A search among crystals that contain boron for a chosen formation energy

In this section I look among 12 crystals that contain boron for one whose formation energy is -0.7139 eV/atom, to within 0.0400 eV/atom. Each candidate was calculated in turn with SCAN, using GPAW. The following table summarises the volume per atom of each candidate, taken from calculations carried out earlier.

| candidate | structure | volume per atom (Å³) |
|---|---|---|
| AlGa2BP4 | P-42m | 18.0 |
| AlB3P4 | P-43m | 13.8 |
| ZrB2 | P6/mmm | 10.2 |
| InBN2 | P3m1 | 10.4 |
| BP | zinc blende | 11.6 |
| ScBN2 | P3m1 | 10.1 |
| GaBN2 | P3m1 | 8.8 |
| Al3BSb2As2 | Pmm2 | 23.2 |
| B2SbAs | P-4m2 | 15.7 |
| GaBP2 | P3m1 | 15.9 |
| YB6 | Pm-3m | 9.7 |
| AlBN2 | P3m1 | 8.2 |

In earlier results for crystals that contain boron, the volume per atom and the formation energy have mostly risen together, a larger volume per atom going with a higher formation energy. I follow this trend in picking the next candidate.

1. A first calculation, for AlB3P4, gives -0.2918 eV/atom.
2. Since the value exceeds the target, the next candidate should have a smaller volume per atom. I chose GaBN2 (8.8 Å³) and obtained -0.4930 eV/atom.
3. As the value is too high, I went on to AlBN2, whose volume per atom of 8.2 Å³ is smaller. The calculation gives -1.1019 eV/atom.

In all, I made three runs in this search. On the evidence of those runs and of the rule by which candidates were chosen, the crystal I was seeking should have a volume per atom between 8.2 Å³ and 8.8 Å³, but no candidate left untried lies in that interval. The closest value among my results was -0.4930 eV/atom, obtained for GaBN2.